The question is which of 11 crystals of space group Pmmm that contain silicon has a density of states near the Fermi level of 0.60 states/eV per atom, within 0.01 states/eV per atom. I answer it by calculating the candidates one after another with PBEsol in GPAW 26.7.0. Before choosing, I collected the volume per atom of each candidate from earlier calculations, as shown in the following table.

| candidate | volume per atom (Å³) |
|---|---|
| Zr2TaWSi4 | 16.1 |
| Zr2TaVSi4 | 15.7 |
| HfTaV2Si4 | 14.6 |
| CsLaSi4 | 27.1 |
| HfNb3Si4 | 15.8 |
| RbLaSi4 | 26.0 |
| Hf2TaNbSi4 | 16.2 |
| ZrNbNi2Si4 | 13.9 |
| NaLaSi4 | 20.8 |
| KLaSi4 | 24.4 |
| ZrHfNb2Si4 | 16.3 |

Earlier results for crystals of space group Pmmm that contain silicon show that those with a larger volume per atom mostly have a lower density of states near the Fermi level, and I used this to guide my choice.

The first calculation, for Zr2TaWSi4, gives 0.57 states/eV per atom. Since the result is too low, I moved to Zr2TaVSi4, whose volume per atom is smaller at 15.7 Å³. The result is 0.49 states/eV per atom. The result for Zr2TaVSi4 moved away from the target, against the rule of thumb, so the volume per atom is not all that counts. I continue the search. Since the result is too low, I moved to ZrNbNi2Si4, whose volume per atom is smaller at 13.9 Å³. The result is 0.88 states/eV per atom. Drawing a straight line through the two latest results suggests a volume per atom of roughly 15.2 Å³. The closest remaining crystal is HfTaV2Si4, at 14.6 Å³, which yields 0.60 states/eV per atom. This is the crystal I was looking for, so the search ends after four runs.